## Volume per atom of InCuSe2 (I-42d) as a function of strain along [110] under uniaxial stress

This record follows a search for the strain along [110] under uniaxial stress that brings the volume per atom of InCuSe2 (I-42d) to 25.61 Å³, within 0.01 Å³. All runs used MACE-MPA-0 in MACE. Calculations are available only at the following settings: 0, +0.75, +1.5 and +2.25 %.

The first run, at 0 %, gives 25.43 Å³. At this point the result is too low. It is known that stretching a crystal usually gives it more volume. The search therefore continues with +1.5 %, and the value becomes 25.55 Å³. From a linear estimate based on the last two runs, the target should lie at about +2.25 %. Running at +2.25 %, the closest available setting, gives 25.61 Å³. With this result the target of 25.61 Å³ is met, and the search ends.